This section searches 15 crystals of three elements for a crystal with a density of 1.2 g/cm³, allowing a deviation of 0.3 g/cm³. Calculations with PBE in the unnamed code are carried out for one candidate after another. Each candidate's mean atomic mass is known beforehand and appears in the following table.

```
candidate                   mean atomic mass (u)
ZrTlF3 (cubic perovskite)                   70.5
Cd3Pb4Te (Im-3m)                           161.7
Be2CdS3 (P-6m2)                             37.8
Sc2AlF3 (P6/mmm)                            29.0
Ga4As3P (P-43m)                             66.8
ZrPb2O4 (Cmce)                              81.4
Li3Ta2O (R-3m)                              66.5
PdPt3Si (Pm-3m)                            143.9
NbIn4P3 (P6/mmm)                            80.6
Ti4BeP (P4/mmm)                             38.6
SnAsTe3 (cubic perovskite)                 115.3
CsBaPd4 (F-43m)                            116.0
Li4SiN (P4/mmm)                             11.6
In2SbAs (Pmm2)                             106.6
GaCu6Si (P1)                                59.9
```

For crystals of three elements, earlier results show a general trend: where the mean atomic mass is higher, the density is mostly higher. This trend guides the choice.

The first calculation is made for Ti4BeP and yields 3.0 g/cm³. The result lies above the target, so the search turns to Sc2AlF3, whose mean atomic mass of 29.0 u is lower. Its calculated value is 2.8 g/cm³. The value exceeds the target. The next choice is Li4SiN, which has a lower mean atomic mass of 11.6 u, and the calculation gives 1.4 g/cm³. This is close enough to the target of 1.2 g/cm³, and the search among the crystals ends here.